Target volume per atom of YSc2In2N5 (R3m) and the corresponding strain along [11-20] under uniaxial stress

A volume per atom of 12.36 Å³, within 0.01 Å³, was sought for YSc2In2N5 (R3m) by varying the strain along [11-20] under uniaxial stress. All runs were performed with PET-OMAD-S in UPET. Calculations can be performed only at the following settings: -0.75, 0, +0.75 and +1.5 %.

At 0 %, the first calculation yielded 12.32 Å³. Because stretching a crystal usually gives it more volume, a value that is too low indicates on which side the next setting should lie. Accordingly, +1.5 % was tried, with a result of 12.41 Å³. By a linear estimate, the target is reached at about +0.67 %. The run at the nearest setting, +0.75 %, yielded 12.37 Å³. As this falls within the tolerance, no further settings were examined.